## Finding a crystal with a given band gap among crystals that contain tungsten

Below, 11 crystals that contain tungsten are examined one at a time until one has a band gap within 0.10 eV of 3.85 eV. Each band gap is calculated with HSE03 in the unnamed code. The atomic positions and cell shapes were taken from a prior relaxation with PBE. The mean atomic mass of each candidate is already known and is listed below.

```
candidate,structure,mean atomic mass (u)
W2MoO9,Cmmm,50.64
HfWO5,I4mm,63.19
HfWO5,Pmn2_1,63.19
HfW3O8,C2/m,71.50
WSiO5,I4mm,41.70
Ca2CrWO8,I-4m2,37.00
WO3,P6/mmm,57.96
WS3,P6/mmm,70.00
HfWO4,Pmn2_1,71.05
TiWO5,I4mm,44.53
Cs2WCl6,Fm-3m,73.60
```

In earlier results for crystals that contain tungsten, the band gap was mostly smaller when the mean atomic mass was higher. The next candidate is chosen with this in mind.

First we calculate HfWO5 (I4mm), which gives 2.68 eV. Since the value falls short of the target, W2MoO9 was taken next because of its lower mean atomic mass of 50.64 u. The result is 1.00 eV. Contrary to the rule of thumb, W2MoO9 takes us further from the target. The mean atomic mass clearly does not decide everything, and we carry on. Since the value falls short of the target, Ca2CrWO8 was taken next because of its lower mean atomic mass of 37.00 u. The result is 3.88 eV. This crystal meets the target of 3.85 eV, and the search stops after three runs.